Ga5InAs3P3 (Pm): setting the volume per atom by strain along [100] under uniaxial stress

Calculations with MACE-MPA-0, run in MACE 0.3.16, are used to find the strain along [100] under uniaxial stress at which Ga5InAs3P3 (Pm) has a volume per atom of 22.99 Å³ to within 0.02 Å³. Only the following settings can be calculated: -4.5, -3, -1.5 and 0 %.

First run: 23.17 Å³ at 0 %. Because stretching a crystal usually gives it more volume, a value that is too high points towards −3 %. That setting yields 22.85 Å³.

A linear estimate from the last two runs puts the target near −1.7 %. The closest setting available, −1.5 %, gives 23.00 Å³. The result is close enough to the target, and no further runs are needed.